Which of the crystals of three elements has the band gap we are after?

In this example we search 11 crystals of three elements for one with a band gap of 3.656 eV, within 0.200 eV. Each candidate's band gap is calculated in turn with revPBE in VASP. Note for beginners: the structures were not relaxed with the same method. That step was done beforehand with r2SCAN.

The following table gives the mean atomic mass of each candidate. These values are already known.

```
candidate	mean atomic mass (u)
LaAuGe (P6_3mc)	136
CaTiO3 (Pnma)	27
Rb2PdC2 (P-3m1)	60
Zr2Nb3N5 (R-3m)	53
Si3GeO8 (P3)	24
Ge3PbTe4 (Cm)	117
Ge3SnTe4 (Cm)	106
AgAuSn3 (C2)	132
TiSi3O8 (P3)	22
Si3SnO8 (P3)	28
NbSi6C7 (R3m)	25
```

Earlier results for crystals of three elements show that those with a higher mean atomic mass mostly have a smaller band gap. We use this to guide our choice.

The search starts with TiSi3O8, for which we obtain 4.314 eV.

Too high. Following the rule of thumb, we move to a higher mean atomic mass and try Si3SnO8 (28 u), which gives 3.638 eV.

This is within the tolerance, so this crystal is the one we were looking for.